We look for the pressure that brings the lattice parameter c of AlB3P2N2 (R3m) to 29.4679 Å (tolerance 0.0200 Å), calculating with PBE in CP2K 2026.2. Only the settings 0, 3, 6 and 9 GPa are available for runs.

A first run at 6 GPa yields 29.6001 Å. The current result is too high, and pressure usually shortens the lattice parameters. The search therefore moves to 9 GPa and obtains 29.4711 Å. This is within the tolerance, so the search ends.